**Search among crystals of space group Cmm2 for a wanted mean nearest-neighbour distance**

Target mean nearest-neighbour distance 2.4996 Å, tolerance 0.0300 Å, among 14 crystals of space group Cmm2. Calculations one candidate at a time, PBEsol in the unnamed plane-wave code. Listed below, the mean atomic mass of every candidate, known beforehand.

```json
[
  {"candidate": "Fe5CoNi2", "mean atomic mass (u)": 56.9},
  {"candidate": "Cs3Rb3IBr2Cl3", "mean atomic mass (u)": 87.3},
  {"candidate": "Ba3Ti2SnO9", "mean atomic mass (u)": 51.4},
  {"candidate": "Hf2SiGeO8", "mean atomic mass (u)": 48.8},
  {"candidate": "NiCu3Se2S2", "mean atomic mass (u)": 58.9},
  {"candidate": "Nb2MoO8", "mean atomic mass (u)": 37.3},
  {"candidate": "HfTi2VO8", "mean atomic mass (u)": 37.8},
  {"candidate": "Hf2TaWO8", "mean atomic mass (u)": 70.8},
  {"candidate": "TaNbW2", "mean atomic mass (u)": 160.4},
  {"candidate": "HfTi2TaO8", "mean atomic mass (u)": 48.6},
  {"candidate": "HfSiGe2O8", "mean atomic mass (u)": 40.0},
  {"candidate": "HfTi2NbO8", "mean atomic mass (u)": 41.3},
  {"candidate": "SiGePb2O8", "mean atomic mass (u)": 53.6},
  {"candidate": "Al2Ga2Sb3P", "mean atomic mass (u)": 73.7}
]
```

Earlier results for crystals of space group Cmm2 show that a higher mean atomic mass mostly goes with a larger mean nearest-neighbour distance. This guides the choice of the next candidate.

The first candidate, HfSiGe2O8, gives 1.8533 Å.

Being below the target, this result points to a crystal with a higher mean atomic mass. Cs3Rb3IBr2Cl3, whose mean atomic mass is 87.3 u, gives 3.4731 Å.

From a linear estimate the target lies at a mean atomic mass of about 58.9 u. NiCu3Se2S2, with 58.9 u, comes nearest of those left and gives 2.2528 Å.

Straight-line estimate: mean atomic mass 64.6 u. Next: Hf2TaWO8, at 70.8 u. Result 2.0204 Å.

Hf2TaWO8 does not follow the rule of thumb: its result is further from the target. Other factors besides the mean atomic mass play a part. A higher mean atomic mass should raise the result. Candidate Al2Ga2Sb3P (73.7 u) gives 2.5058 Å.

This crystal meets the target within tolerance, found after five runs. End of search.